# Screening of crystals of space group P-3m1 for a target mean nearest-neighbour distance

Calculations with MACE-MPA-0 in MACE are used to find, among 14 crystals of space group P-3m1, a crystal whose mean nearest-neighbour distance equals 2.2345 Å to within 0.0300 Å. Only one candidate is calculated at a time. For all candidates, the mean atomic mass is available beforehand. The values are listed below.

```
candidate,mean atomic mass (u)
Pb3SeS2,127.45
Al3NiRu2,56.96
K2MnAuCl6,54.28
Hf2NbO6,60.65
Mg2TiO4,22.92
KBa2Nb3O9,49.10
NaAu3O2,107.65
YSc2BiO6,48.38
ZrTi2N3,38.16
Fe5Pd,64.27
Mn3CdTe4,98.45
Ba2SrTi3O9,43.32
Fe3Co6Si2Ge,54.16
Ta3Nb3C2N4,75.13
```

In earlier results for crystals of space group P-3m1, the mean atomic mass and the mean nearest-neighbour distance mostly increase together. This relation, limited to crystals of space group P-3m1, served as a guide in the search.

The calculation for Fe5Pd, chosen as the first candidate, gives 2.5621 Å. Since the value is too high, the search moves to a lower mean atomic mass. For ZrTi2N3, with 38.16 u, 2.1692 Å is obtained. Based on a straight line through the last two values, the target lies at a mean atomic mass of approximately 42.50 u. The closest candidate not yet calculated is Ba2SrTi3O9, at 43.32 u, and its result is 2.1636 Å. Against the expected tendency, Ba2SrTi3O9 gives a value further from the target, so the mean atomic mass cannot be the sole criterion. Further calculations are performed. As the value falls short of the target, a candidate with a higher mean atomic mass is chosen, namely KBa2Nb3O9 (49.10 u), which yields 2.2240 Å. As this value lies within the tolerance of the target, the search among the crystals was concluded with this candidate.